Searching among films that contain gallium for a given band gap

Here the search runs over 12 films that contain gallium. The aim is a band gap of 2.209 eV, within 0.090 eV, and each candidate is calculated separately with PBEsol in VASP.

We begin from the mean nearest-neighbour distance of the candidates, available from earlier calculations and listed below.

| candidate | crystal structure | film | mean nearest-neighbour distance (Å) |
|---|---|---|---|
| Al3Ga2SbAs4(11-20) | R3m | 8.2 Å | 2.4637 |
| AlGaInN3(11-20) | P3m1 | 9.1 Å | 1.9339 |
| Al3GaInP5(11-20) | R3m | 7.8 Å | 2.3533 |
| Al2GaN3(11-20) | P3m1 | 7.8 Å | 1.8519 |
| AlGa2Sb3(010) | Imm2 | 6.5 Å | 2.6519 |
| Ga3Sb2P(11-20) | P3m1 | 8.3 Å | 2.4887 |
| ScGaN2(001) | Fd-3m | 8.7 Å | 2.1289 |
| CsGaSe3(010) | P2_1/c | 6.4 Å | 2.6197 |
| GaB2N3(100) | Imm2 | 8.2 Å | 1.5850 |
| GaAlSb2(11-20) | R3m | 6.5 Å | 2.6550 |
| TiGa3(100) | – | 8 Å, Ga at the surface | 2.6629 |
| NbGaO4(110) | C2/m | 3.6 Å | 1.8704 |

Within films that contain gallium, earlier results show a larger mean nearest-neighbour distance mostly paired with a smaller band gap, and this is what guides the choice here.

The first candidate is AlGaInN3(11-20), whose band gap comes out as 0.000 eV.

Since the value is too low, the next candidate is GaB2N3(100), with a smaller mean nearest-neighbour distance of 1.5850 Å. Its result is 2.147 eV.

This crystal is therefore the one we were looking for.